Among crystals of space group P-4m2, a crystal with the wanted maximum zone-centre phonon frequency without LO shift

This section searches 10 crystals of space group P-4m2 for one whose maximum zone-centre phonon frequency without LO shift is 835 cm⁻¹, within 30 cm⁻¹. Each candidate is calculated in turn with r2SCAN in VASP 6.6.1. The following table lists the mean nearest-neighbour distance of each candidate, taken from earlier calculations.

| candidate | mean nearest-neighbour distance (Å) |
|---|---|
| In3CuP2Te2 | 2.57 |
| ZrHfO4 | 2.06 |
| Cd2TeSe | 2.72 |
| KIn3Sb2Te2 | 2.91 |
| B2AsN | 1.78 |
| Al2CO | 1.92 |
| ScGaCdC2 | 2.33 |
| SiGeSn2 | 2.62 |
| Cd2TeS | 2.65 |
| Hg2SeS | 2.61 |

Since earlier results for crystals of space group P-4m2 show that those with a larger mean nearest-neighbour distance mostly have a lower maximum zone-centre phonon frequency without LO shift, the mean nearest-neighbour distance of each candidate offered a guide to where its maximum zone-centre phonon frequency without LO shift would lie.

Starting with ZrHfO4, the calculation gives 666 cm⁻¹.

This is too low, so a crystal with a smaller mean nearest-neighbour distance is next: B2AsN, whose mean nearest-neighbour distance is 1.78 Å. It gives 864 cm⁻¹.

The search ends here, as this crystal is the one that was looked for.